### Maximum zone-centre phonon frequency without LO shift across crystals of three elements: progress toward a match

Which of 12 crystals of three elements has a maximum zone-centre phonon frequency without LO shift of 652.09 cm⁻¹, within 20.00 cm⁻¹? To answer this, we calculated the maximum zone-centre phonon frequency without LO shift of the candidates one at a time, with PET-OMat-S in UPET. The table below lists the volume per atom of the candidates, taken from calculations carried out earlier.

```
candidate         structure  volume per atom (Å³)
PdIrSi                 Amm2                  14.5
Ge2SeS                 R-3m                  21.4
SnPbO3     cubic perovskite                  14.1
TaSiC                P3_212                  12.3
LaZnPt2              P4/mmm                  19.6
TaCoSn         half-Heusler                  17.7
NiMoSi2                P2_1                  13.2
Pt6Si2Pb                P-6                  16.4
ZnAl2S4              spinel                  18.3
AlGa4Co5             P4/mmm                  11.9
Ba2PbO4              I4/mmm                  18.5
TaMoN2             P6_3/mmc                  10.5
```

Among crystals of three elements, a larger volume per atom has generally gone together with a lower maximum zone-centre phonon frequency without LO shift in earlier results, so the search was steered accordingly.

We began with LaZnPt2 and obtained a maximum zone-centre phonon frequency without LO shift of 157.74 cm⁻¹. The result was too low. We therefore chose a candidate with a smaller volume per atom, TaMoN2 with 10.5 Å³, and obtained 654.71 cm⁻¹. With this result the sought crystal had been found, and no further candidates were examined.